The question is at which pressure the maximum zone-centre phonon frequency without LO shift of Hg2BrN (R3m) reaches 457 cm⁻¹, within 2 cm⁻¹. Calculations with PET-OMat-S+D3(BJ) in UPET are used to answer it. No settings other than 0, 2, 4 and 8 GPa could be computed in this series.

A first calculation was made at 0 GPa. It gave 434 cm⁻¹.
Because the first run was made at the extreme setting and its result was too low, the search can proceed in one direction only. The run at 4 GPa followed and gave 457 cm⁻¹.
The result agrees with the target of 457 cm⁻¹ within the tolerance, so no further runs are needed. The search took two runs.